Calculations with PBEsol in SIESTA were run one candidate at a time to find which of 13 crystals that contain barium gives a formation energy of -2.062 eV/atom within 0.100 eV/atom.

Previously calculated volumes per atom of the candidates are listed below.

<table>
<tr><th>candidate</th><th>structure</th><th>volume per atom (Å³)</th></tr>
<tr><td>Ba2CaZr2HfO9</td><td>Amm2</td><td>14.3</td></tr>
<tr><td>BaSrO4</td><td>Amm2</td><td>18.9</td></tr>
<tr><td>BaSrTi2O6</td><td>Imm2</td><td>12.3</td></tr>
<tr><td>BaZr2PbO6</td><td>Pmm2</td><td>14.6</td></tr>
<tr><td>BaSb2</td><td>C2/m</td><td>35.5</td></tr>
<tr><td>RbBa2PCl2</td><td>P-6m2</td><td>34.3</td></tr>
<tr><td>BaMgAl3</td><td>I-4m2</td><td>24.5</td></tr>
<tr><td>Ba2NbPbO6</td><td>P4/mmm</td><td>15.6</td></tr>
<tr><td>BaZn2Si2</td><td>Imm2</td><td>19.9</td></tr>
<tr><td>Ba2TaBiO6</td><td>C2/m</td><td>15.7</td></tr>
<tr><td>KBa4Sb3O</td><td>I4/mcm</td><td>35.3</td></tr>
<tr><td>Ba2NiPtSe6</td><td>P-3m1</td><td>24.5</td></tr>
<tr><td>Ba2NiWS6</td><td>Fm-3m</td><td>20.8</td></tr>
</table>

The candidates were ordered using a trend found in earlier results for crystals that contain barium: those with a larger volume per atom mostly had a higher formation energy.

The search started with Ba2TaBiO6, which gave -2.704 eV/atom.

The value was below the target. Ba2NiWS6 followed, with a larger volume per atom of 20.8 Å³, and yielded -1.170 eV/atom.

A straight line through the last two results put the target at a volume per atom of about 17.8 Å³. Of the remaining candidates, BaSrO4 came nearest (18.9 Å³) and gave -2.047 eV/atom.

This crystal satisfied the criterion, and the search was closed.